**Locating a required formation energy among crystals that contain magnesium**

Problem: 10 crystals that contain magnesium are candidates for a formation energy of −0.458 eV/atom, within 0.050 eV/atom. We calculate them one by one with PET-MAD-S 1.6 in UPET. From earlier calculations, the candidates have the following values of mean nearest-neighbour distance.

\begin{tabular}{lrr}
\hline
candidate & structure & mean nearest-neighbour distance (Å) \\
\hline
MgZnHgTe3 & C222\_1 & 2.733 \\
YMg2 & P6/mmm & 3.134 \\
Li3Mg2Bi2 & C2/m & 2.809 \\
MgAl2 & Cmcm & 2.885 \\
CaMg2CdS4 & Cm & 2.492 \\
Mg2Sb3 & P-3m1 & 2.950 \\
MgZnTeSe & Pmm2 & 2.562 \\
MgHgTe2 & Fd-3m & 3.006 \\
Mg4Te3S & Cm & 2.632 \\
Mg2MoN2F & P-6m2 & 1.976 \\
\hline
\end{tabular}

Guide: in earlier results for crystals that contain magnesium, the formation energy is mostly higher where the mean nearest-neighbour distance is larger.

1. We start with Mg4Te3S: −1.192 eV/atom.
2. To bring the value up, we choose a larger mean nearest-neighbour distance. MgHgTe2 has 3.006 Å and gives −0.481 eV/atom.

Its value matches −0.458 eV/atom within the tolerance, so this is the crystal looked for.